Finding a target elastic constant C11 among crystals with the zinc-blende structure

The goal is a crystal with an elastic constant C11 of 43.4 GPa. A deviation of up to 2.0 GPa is accepted. There are 10 crystals with the zinc-blende structure to choose from. We calculate them one by one with SevenNet-0 in SevenNet. Earlier calculations provide the mean nearest-neighbour distance for each candidate, as listed in the table.

| candidate | mean nearest-neighbour distance (Å) |
|---|---|
| InP | 2.5795 |
| GaAs | 2.4904 |
| InBi | 2.9659 |
| GaP | 2.3848 |
| HgSe | 2.7166 |
| ZnTe | 2.6779 |
| ZnS | 2.3604 |
| LiCl | 2.3935 |
| GaSb | 2.6923 |
| GaN | 1.9684 |

In earlier results for crystals with the zinc-blende structure, the mean nearest-neighbour distance and the elastic constant C11 mostly move in opposite directions. A larger mean nearest-neighbour distance thus points to a lower elastic constant C11. This guides the choice.

1. First comes GaSb. Its result is 58.6 GPa.
2. The value exceeds the target. A larger mean nearest-neighbour distance is called for. HgSe has 2.7166 Å and gives 48.7 GPa.
3. Too high. The next candidate should have a larger mean nearest-neighbour distance. InBi, at 2.9659 Å, gives 43.1 GPa.

This is the crystal that was sought.